Tuning the mean nearest-neighbour distance of WPCl (single layer) by biaxial strain in its plane

The question is at which biaxial strain in its plane the mean nearest-neighbour distance of WPCl (single layer) reaches 2.456 Å, within 0.001 Å. Calculations with PET-OMAD-S in UPET answer it. Runs are available only at 0, +1, +2 and +4 %.

The first setting is +2 %. It gives 2.447 Å.

So far the result is too low. Because stretching a crystal usually moves its atoms apart, the search moved to +4 %. That run gave 2.456 Å. This is within the tolerance of the target, so the search stops.